Pressure needed for a target lattice parameter c in GaAgTe2 (I-42d)

At which pressure does the lattice parameter c of GaAgTe2 (I-42d) reach 12.05 Å, within 0.01 Å? Calculations with PBEsol in VASP answer this. Values are available at 0, 0.5, 1 and 2 GPa. Other settings have no entries.

The search begins at 2 GPa, with a result of 11.97 Å. So far the result is too low. We know that pressure usually shortens the lattice parameters. This points to 1 GPa, which gives 12.05 Å. The target is met at 1 GPa, with 12.05 Å, after two runs.